### Finding the pressure that gives AlGa2InO6 (Cm) a chosen band gap

Let us ask at what pressure the band gap of AlGa2InO6 (Cm) equals 3.971 eV, allowing a tolerance of 0.040 eV. The answer comes from calculations with HSE06@PBE, made in GPAW. All crystal structures were first relaxed with a different method, namely PBE, and then used in these calculations. We are restricted to the settings 0, 3, 6, 9 and 12 GPa, since these are the only ones for which calculations can be run.

At 0 GPa, the starting point, the result is 3.272 eV. A value that is too low at the very edge of the range leaves only one side to search. Of the settings on that side, 3 GPa comes next. It gives 3.489 eV. Drawing a straight line through the last two results, we expect the target at about 9.7 GPa. The closest setting we can use is 9 GPa. It gives 3.981 eV. With this result inside the tolerance, the search is complete. It took three runs.